## Among crystals of space group P-3m1, one crystal with the wanted Debye temperature

Which of 9 crystals of space group P-3m1 has a Debye temperature of 431 K, within 10 K? The Debye temperature is calculated with MACE-MPA-0 in MACE, one candidate at a time. Earlier calculations give the mean nearest-neighbour distance of each candidate, listed below.

```
candidate  mean nearest-neighbour distance (Å)
Ti3Be2Ga                                2.5633
VMnP2                                   2.3234
MgCdTe2                                 3.0219
LuGa2InO6                               2.0082
NbMnP2                                  2.3813
Li2Mg3Au                                2.7960
TaMnP2                                  2.3731
Ti5NbN6                                 2.1217
Zr2GeO6                                 2.1116
```

For crystals of space group P-3m1, previous results indicate that the Debye temperature is mostly lower where the mean nearest-neighbour distance is larger. Candidates are chosen accordingly.

The search begins with Ti5NbN6. Its Debye temperature is calculated as 794 K. Since the result is too high, MgCdTe2 is chosen next for its larger mean nearest-neighbour distance of 3.0219 Å. The result is 171 K. Drawing a straight line through the two latest results gives a mean nearest-neighbour distance of about 2.6462 Å. Ti3Be2Ga, with 2.5633 Å, is closest among those left and yields 432 K. The target is met by Ti3Be2Ga, with a value of 432 K.